### Finding the pressure that gives ScZnInO4 (R3m) the volume per atom we want

This example shows how to search for the pressure that brings the volume per atom of ScZnInO4 (R3m) to 11.944 Å³, within 0.040 Å³. Each run is an LDA calculation in VASP. Runs are possible at 0, 4, 8 and 12 GPa, and at no other settings in between or beyond these.

Starting at 8 GPa, we obtain 11.710 Å³. So far the value is too low. Since pressure lowers the volume per atom, the next setting to try is 0 GPa, which gives 12.231 Å³. Fitting a straight line to the last two runs puts the target at about 4.4 GPa. Running at the nearest available setting, 4 GPa, we obtain 11.956 Å³. That is close enough to the target of 11.944 Å³, and we can stop.